The task is to find the biaxial strain in its plane at which the ionisation energy of SnPbI6 (single layer) reaches 6.184 eV, to within 0.010 eV. Calculations with PBEsol in SIESTA are used to answer it. Runs are limited to 0, +1.2, +2.4 and +4.8 %, and no intermediate settings are available.

A first calculation at 0 % yields 6.131 eV. Starting from an extreme setting produced a value that is too low, so every remaining candidate lies on the opposite side. Running +2.4 % next yields 6.235 eV. The last two runs, joined by a straight line, point to about +1.2 %. The run at +1.2 %, the nearest available, gives 6.182 eV. This is within tolerance of the target, so the search ends after three runs.